To find the biaxial strain in the (100) plane that gives NbP (I4_1md) a density of 6.49 g/cm³ within 0.01 g/cm³, I ran PET-MAD-S 1.6 calculations in UPET. The available settings for runs are -0.75, 0, +0.75 and +1.5 %, and no others.

The first run, at 0 %, gives 6.43 g/cm³. The value so far is too low. Since stretching a crystal usually lowers its density, the next run was −0.75 %, which gave 6.49 g/cm³. This meets the target of 6.49 g/cm³ within the tolerance, and the search stops after two runs.